Minimum direct gap of YB3O6 (Ibam) as a function of biaxial strain in the (100) plane

For YB3O6 (Ibam), which biaxial strain in the (100) plane gives a minimum direct gap of 7.292 eV within 0.010 eV? Calculations with HSE06@PBE in GPAW decide. Before these calculations, the structures had been relaxed with r2SCAN. Runs can be made only at -2.4, -1.2, 0, +1.2 and +2.4 %.

First result, at +2.4 %, is 7.174 eV.

Since the first run already sat at an end of the range and came out too low, every remaining candidate lies on one side of it. Next: 0 %. Result: 7.299 eV.

This is within the tolerance, and the search ends.

Interpolation between the runs places exactly 7.292 eV at about +0.13 %.